# Screening crystals of space group Amm2 that contain arsenic by bulk modulus

A bulk modulus of 44.19 GPa, within 5.00 GPa, is sought among 12 crystals of space group Amm2 that contain arsenic. The bulk modulus of each candidate is obtained separately from a SevenNet-l3i5 calculation in SevenNet.

The table below lists the mean nearest-neighbour distance for each candidate, taken from earlier calculations.

| candidate | mean nearest-neighbour distance (Å) |
|---|---|
| Al4SbAs3 | 2.5238 |
| MnCu7As4 | 2.5014 |
| Sc2AlGaAs4 | 2.5518 |
| HfCo3Ir3As4 | 2.4163 |
| Al10GaInAs12 | 2.4894 |
| Al3InAs3P | 2.4601 |
| AlIn3As3P | 2.5391 |
| Ga4Bi3As | 2.6438 |
| K4Ag2SbAs | 3.0583 |
| B4AsP3 | 1.9794 |
| Mn3Fe2RuAs3 | 2.4234 |
| Mg14SiAs | 2.9717 |

For crystals of space group Amm2 that contain arsenic, earlier calculations indicate that where the mean nearest-neighbour distance is larger, the bulk modulus is mostly lower. This trend steers the search. The crystal Al4SbAs3 comes first, and its bulk modulus turns out to be 60.02 GPa. As the result is too high, the search moves to a larger mean nearest-neighbour distance and takes Sc2AlGaAs4 (2.5518 Å), which comes out at 52.09 GPa. To bring the result down, a crystal with a larger mean nearest-neighbour distance is needed, and Ga4Bi3As, with a mean nearest-neighbour distance of 2.6438 Å, gives 33.81 GPa. After three runs, the closest result remains that of Sc2AlGaAs4, at 52.09 GPa. The search rule and the values obtained so far indicate that the wanted crystal has a mean nearest-neighbour distance between 2.5518 Å and 2.6438 Å, and as no untried candidate lies in that range, the search ends without a match.